## In-plane stress of HgCl2 (Pnma) as a function of biaxial strain in the (001) plane

Aim: find the biaxial strain in the (001) plane at which HgCl2 (Pnma) has an in-plane stress of 0.065 GPa, within 0.008 GPa. Method: HSE06+D3, run in VASP 6.6.1. No setting other than -1, -0.5, +0.5 and +1 % can be run.

The first run, at -0.5 %, gives -0.024 GPa. +1 % is tried next because the value so far is too low and more stretching needs more tensile stress. The result is 0.098 GPa. The last two runs, joined by a straight line, point to about +0.59 %. The run is made at +0.5 %, the nearest setting, and gives 0.065 GPa. This lies close enough to the target of 0.065 GPa, and the search stops after three runs.